## A search for a set refractive index across crystals of space group Cm

We calculate the refractive index of 9 crystals of space group Cm one by one with PBEsol in the unnamed plane-wave code until one lands within 0.02 of 2.42.

The following table gives the minimum direct gap of the candidates, taken from earlier calculations.

```
candidate,minimum direct gap (eV)
AlB5As2P4,1.33
CaMg3Se4,2.40
CuAg2C3S3N3,2.33
NbAl2SbO8,3.15
CaMg2ZnCd2Se6,1.45
Mg4Te3S,1.82
NbGa2SbO8,2.63
In2SiGeO7,2.50
NbIn2SbO8,2.08
```

Earlier results for crystals of space group Cm show that a larger minimum direct gap mostly goes with a lower refractive index. This guides the choice of the next candidate.

We start with In2SiGeO7, which gives 1.93. Below target. Next comes CaMg2ZnCd2Se6, with a smaller minimum direct gap (1.45 eV), and the result is 2.41. This crystal meets the target of 2.42, so the search ends after two runs.